Memo: band gap requirement and candidate selection among crystals of space group P3m1 that contain nitrogen

This memo reports a search among 15 crystals of space group P3m1 that contain nitrogen for one with a band gap of 0.752 eV, to within 0.100 eV. Candidates are calculated one after another with WC using FLEUR. Relaxation of the crystal structures had been carried out with PBEsol beforehand. The mean atomic mass of every candidate is already known and is listed below.

```
candidate,mean atomic mass (u)
ScGa2N3,37.74
HfTaNbN3,82.39
VMo7N8,52.17
AlGaInN3,42.26
TaWMo2N4,76.59
Al2GaN3,27.62
Ga2SbN,68.80
YScAlN3,33.81
NbW2CN2,83.44
HfMo2CN2,68.40
Ga3InAsN3,55.12
ScIn2N3,52.77
ScAl2N3,23.49
ScGaN2,35.67
Sc3AlIn2N6,39.63
```

Within crystals of space group P3m1 that contain nitrogen, the mean atomic mass and the band gap have tended to move in opposite directions: those with a higher mean atomic mass mostly have a smaller band gap. This informs the choice.

Starting with NbW2CN2 gives a band gap of 0.000 eV. With the result too low, the search moves to Ga2SbN, whose mean atomic mass is 68.80 u, a lower value. It yields 0.000 eV. That is too low, so a crystal with a lower mean atomic mass is next: ScIn2N3, with a mean atomic mass of 52.77 u. It gives 0.675 eV. Since this crystal fits, the search stops after three runs.